# Lattice parameter a of GaInAs2 (R3m) as a function of share of In replaced by Al

For GaInAs2 (R3m), the lattice parameter a should be 7.2010 Å, within 0.0100 Å. Which share of In replaced by Al gives this? PBEsol calculations in GPAW are used to find out. The choice of setting is limited to 0, 33.3, 66.7 and 100 %.

The calculation at 66.7 % comes first. It gives 7.0394 Å. The value is below the target. The direction is not yet known. A second run at 0 % gives 7.2046 Å. The result is close enough to 7.2010 Å. The search ends after two runs. By interpolation, the exact value of 7.2010 Å lies at about 1.5 %.